For ScNiSb (half-Heusler), the share of Ni replaced by Pd that brings the Young's modulus to 144.4 GPa within 2.0 GPa was sought through calculations with PET-OMAD-S in UPET. Results can be obtained at 0, 25, 50, 75 and 100 %, and at no other settings.

The search was begun at 75 %, where 126.7 GPa was obtained. As the value was too low and the direction of change was not yet known, a second run was made at 25 %. It gave 144.8 GPa. As this falls within the tolerance, no further settings were examined.